This section searches 12 crystals of space group Amm2 for a formation energy of -1.34 eV/atom, with a tolerance of 0.10 eV/atom. Each candidate is calculated in turn with SevenNet-l3i5 using SevenNet 0.13.0.

Earlier calculations provide the mean nearest-neighbour distance for all candidates. These values are collected below.

```
candidate    mean nearest-neighbour distance (Å)
MgZnCd2O4                                 2.0653
Ni2Pt4Ge3                                 2.4492
KLaTi2O6                                  2.0704
Al4SbAs3                                  2.5238
Cu4AgAu3Sn4                               2.7113
SrTiO3                                    2.0625
NiWSi                                     2.4062
ZrTi3Si8                                  2.5165
ZrHf3N2                                   2.2409
K4Ag2SbAs                                 3.0583
KNa2S3                                    2.5530
Mg14SiSb                                  3.0809
```

Within crystals of space group Amm2, earlier results link a larger mean nearest-neighbour distance to a higher formation energy in most cases. The candidates are chosen accordingly. Starting with Ni2Pt4Ge3, the formation energy is found to be -0.34 eV/atom. Too high a value calls for a smaller mean nearest-neighbour distance, so KLaTi2O6 (2.0704 Å) follows. It gives -3.06 eV/atom. The last two results, joined by a straight line, point to a mean nearest-neighbour distance of about 2.3099 Å. ZrHf3N2, with 2.2409 Å, is the closest remaining candidate and gives -1.27 eV/atom. With this result the search for a crystal matching -1.34 eV/atom is complete.